## Which of the crystals of two elements reaches a target basal-plane Drude plasma energy

Which of 14 crystals of two elements has a basal-plane Drude plasma energy of 8.47 eV, within 0.10 eV? We calculate the basal-plane Drude plasma energy candidate by candidate with AM05 in VASP. Earlier calculations give the Fermi velocity for every candidate, as the following table shows.

| candidate | mean Fermi velocity (×10⁵ m/s) |
|---|---|
| AlAu2 (I4/mmm) | 11.6 |
| AlP2 (P6/mmm) | 12.8 |
| TaRe2 (CdI2 type) | 6.2 |
| AlRe2 (I4/mmm) | 4.9 |
| CuAu (P4/mmm) | 9.7 |
| AuPd (P4/mmm) | 5.2 |
| TiN (P6_3/mmc) | 4.9 |
| TiAl3 (I4/mmm) | 4.6 |
| VB2 (P6/mmm) | 5.0 |
| NbRh (P4/mmm) | 6.2 |
| MoP (WC type) | 6.4 |
| TaMo2 (CdI2 type) | 7.4 |
| AgAu (P4/mmm) | 12.0 |
| AlNi (P4/mmm) | 7.1 |

Earlier results indicate that, among crystals of two elements, the basal-plane Drude plasma energy is mostly higher when the Fermi velocity is higher. We let this guide the search. The search opens with TiN. Its basal-plane Drude plasma energy is 5.26 eV. To raise the result, we pick TaMo2, whose Fermi velocity is higher at 7.4 ×10⁵ m/s. The calculation gives 7.55 eV. Too low. Next comes CuAu, with a higher Fermi velocity of 9.7 ×10⁵ m/s. We obtain 7.85 eV. Since the result is too low, we go to a higher Fermi velocity: AlAu2, at 11.6 ×10⁵ m/s, gives 7.92 eV. This is too low, so we take a crystal with a higher Fermi velocity next: AgAu, whose Fermi velocity is 12.0 ×10⁵ m/s. It gives 8.41 eV. This crystal is the one the search looks for, and the search ends after five runs.